The task is to find a crystal with a volume per atom of 17.5 Å³, within 0.3 Å³, among 11 crystals that contain palladium. Calculations run one by one with PBEsol in VASP.

The table lists the mean atomic mass of all candidates, known beforehand.

```
candidate              mean atomic mass (u)
Co2PdPbO4 (P2/m)                      61.94
LiAg3Pd2H4 (Amm2)                     54.74
Pd3Ge2 (P-6m2)                        92.90
HfPd (CsCl type)                     142.46
MgCuPdSn (F-43m)                      78.25
CePdBi (half-Heusler)                151.84
Fe9NiPdPt (Amm2)                      71.90
MnCuPd2 (Heusler)                     82.83
Al2Pd (antifluorite)                  53.46
V6FePd (Pm-3)                         58.49
HgPdP4 (Pc)                           71.82
```

For crystals that contain palladium, earlier results link mean atomic mass and volume per atom. A higher mean atomic mass mostly means a larger volume per atom. The next candidate is chosen on that basis.

The search starts with Pd3Ge2, which gives 16.1 Å³. That is too low. Next comes a crystal with a higher mean atomic mass: HfPd, at 142.46 u. It gives 17.6 Å³. This is the crystal that was looked for. The search ends here.